To find at which share of In replaced by Tl the film height of InI (single layer) comes to 3.432 Å, within 0.003 Å, we ran calculations with PBE in GPAW. Runs are possible at 0, 33.3, 50, 83.3 and 100 % and at no other setting.

Starting at 33.3 %, the calculation gives 3.438 Å. Since the result is too high and the direction is not known from a single run, we try 50 %. This gives 3.431 Å. That result is close enough to 3.432 Å, and the search stops.